Screening of crystals of space group R-3m that contain sulfur for a target volume per atom

A search is made among 9 crystals of space group R-3m that contain sulfur for a volume per atom of 22.244 Å³, within 0.300 Å³. One candidate at a time is calculated, with MACE-MPA-0+D3(BJ) in MACE 0.3.16. The candidates, with their known mean atomic mass:

```
candidate  mean atomic mass (u)
YCuS2                     54.14
La2Te2S                  113.02
Sn2TeS3                   76.87
Cs2MgS2O6                 40.93
ZnPb3S4                  101.90
Cs2ZnS2O6                 44.66
MgS2                      29.48
SnS2                      60.94
LiInS2                    46.47
```

Previous results for crystals of space group R-3m that contain sulfur indicate that a higher mean atomic mass mostly comes with a larger volume per atom. Candidates were chosen with this in mind.

1. First candidate: La2Te2S. Result: 34.559 Å³.
2. Too high. Next comes LiInS2, whose mean atomic mass is lower (46.47 u). Result: 18.102 Å³.
3. The last two results, joined by a straight line, point to a mean atomic mass of about 63.22 u. Nearest among those left is SnS2 (60.94 u), which gives 22.174 Å³.

With this, a crystal matching the target of 22.244 Å³ is identified. The search ends here.